Using PBEsol in VASP, I search for the thickness of a film with (10-10) faces at which the surface energy of VAlC2 (P6_3mc) equals 1.84 J/m², within 0.01 J/m². The settings at which I am able to carry out runs are 5.7, 8.5, 11.4 and 14.2 Å.

I start with a run at 11.4 Å and obtain 1.91 J/m². Since the result lies above the target and one run says nothing about the direction, I add a run at 8.5 Å, which gives 1.84 J/m². The result is close enough to the target, so I end the search after two runs.